### Number of layers as a control parameter for the ionisation energy of ZnCd3Se4 (I-42m)

The number of layers at which the ionisation energy of ZnCd3Se4 (I-42m) reaches 5.748 eV, within 0.020 eV, was determined from PBE+D3(BJ) calculations performed with the unnamed code. Runs can be performed only at the settings 1, 2, 3 and 5 layers, and no intermediate values are accessible.

The search was started at 3 layers, where 5.801 eV was found.

The value was too high. To establish the direction of the change, a further run was carried out at 5 layers, which gave 5.752 eV.

The deviation from the target of 5.748 eV is smaller than the tolerance, and the search was stopped at this point.